For 11 crystals of space group P-3m1, the elastic constant C11 is calculated with PBEsol in VASP, candidate by candidate, until one reaches 102.7 GPa within 8.0 GPa.

The table below collects the mean nearest-neighbour distance of all candidates, as obtained in earlier calculations.

```
candidate   mean nearest-neighbour distance (Å)
BaCd2Sb2                                 2.9979
BaCd2P2                                  2.7557
BaCd2As2                                 2.8426
La2S3                                    2.8476
Ti2CN4                                   1.6410
FeNiSe2                                  2.4193
La2SeO2                                  2.5310
Nb4Si2CN                                 2.2966
Mg3P2                                    2.5790
Ba3ZrPb2O9                               2.2814
HfMoC2                                   2.2453
```

The choice of candidate follows a trend from earlier results for crystals of space group P-3m1: where the mean nearest-neighbour distance is larger, the elastic constant C11 is mostly lower.

The first run, for Ti2CN4, yields an elastic constant C11 of 218.7 GPa. Too high. The next candidate, HfMoC2, has a larger mean nearest-neighbour distance of 2.2453 Å and gives 479.7 GPa. For HfMoC2, the result moved the wrong way. The mean nearest-neighbour distance is therefore not the only factor, and the search continues. With the value too high, BaCd2Sb2 follows, with a larger mean nearest-neighbour distance of 2.9979 Å. It yields 78.2 GPa. Linear estimate from the last two results: a mean nearest-neighbour distance of about 2.9520 Å. Nearest candidate left: La2S3, with 2.8476 Å, giving 104.0 GPa. La2S3 meets the target of 102.7 GPa with 104.0 GPa, after four runs.